The question is which strain along [001] under uniaxial stress brings the volume per atom of Zr2HfTiO8 (P-42m) to 11.101 Å³, within 0.010 Å³. Calculations with PBE in Quantum ESPRESSO 7.5 answer it. Runs are possible only at -1.5, 0, +1.5 and +3 %.

First setting: 0 %. Result: 11.060 Å³. So far the result is too low. Since stretching a crystal usually gives it more volume, the next setting is +3 %. It gave 11.210 Å³. The linear estimate from the last two runs is about +0.8 %. The closest setting on offer is +1.5 %. The result is 11.128 Å³. The results for 0 % and +1.5 % straddle 11.101 Å³. These settings are neighbours. Neither result is close enough. +1.5 % gives the nearest value, 11.128 Å³. A straight line between the two results meets the target near +0.9 %.